Which of 9 crystals of space group R3m has a mean nearest-neighbour distance of 2.59 Å, within 0.01 Å, is examined here with PET-OMat-S in UPET 0.3.1, the mean nearest-neighbour distance being calculated for one candidate at a time. The mean atomic mass is already known for each candidate and is listed in the following table.

\begin{tabular}{lr}
\hline
candidate & mean atomic mass (u) \\
\hline
Cd3Hg2Te5 & 137.64 \\
Nb4MoCN4 & 53.56 \\
AlAuSeS & 83.75 \\
Si8SnC & 35.54 \\
Al2Cu2Ag & 57.79 \\
CaMgSO & 28.11 \\
Ga7Sb4P3 & 76.29 \\
BeGeAs2 & 57.87 \\
CaAlSbS & 55.22 \\
\hline
\end{tabular}

Earlier results for crystals of space group R3m show that those with a higher mean atomic mass mostly have a larger mean nearest-neighbour distance. This trend was used to guide the choice of candidates.

A value of 2.87 Å is found for the first candidate, Cd3Hg2Te5. The result lies above the target. Accordingly, AlAuSeS, whose mean atomic mass of 83.75 u is lower, is calculated next and gives 2.59 Å. The target of 2.59 Å is reached within the tolerance, and the search was completed after two runs with this crystal.